At which strain along [100] under uniaxial stress does GaTlTeSe (Fmmm) have a minimum direct gap of 0.562 eV, within 0.005 eV? To find out, we run PBE calculations in SIESTA 5.4.2 at several settings. Calculations are available only at -2, -1, 0, +1 and +2 %, so the answer has to be chosen from among these settings.

A first calculation at 0 % yields 0.503 eV. This is too low, and with a single run it is not clear which way to go, so a second run is made at -2 %. It gives 0.453 eV.

A linear estimate based on the last two runs gives about +2.4 %. The nearest possible setting, +2 %, yields 0.560 eV. That is close enough to the target, and the search is complete after three runs.